### Finding the share of Ta replaced by Mo that gives TaB2 (P6/mmm) its target density

This part of the work searches over share of Ta replaced by Mo for TaB2 (P6/mmm) until its density matches 8.533 g/cm³ to within 0.300 g/cm³, using PBEsol calculations in Quantum ESPRESSO. Runs are only possible at 0, 33.3, 66.7 and 100 %.

We started at 66.7 % and got 9.199 g/cm³. Since the value is too high and one run can't show the direction, we checked 33.3 % as well, which gives 10.829 g/cm³. Since the last step went the wrong way, the next run is at 100 %, on the other side. It comes out at 7.556 g/cm³. We have run out of settings to try. 66.7 % and 100 % sit next to each other and their results straddle 8.533 g/cm³, but neither is close enough. The better of the two is 66.7 %, giving 9.199 g/cm³. A linear estimate places the target near 80 %.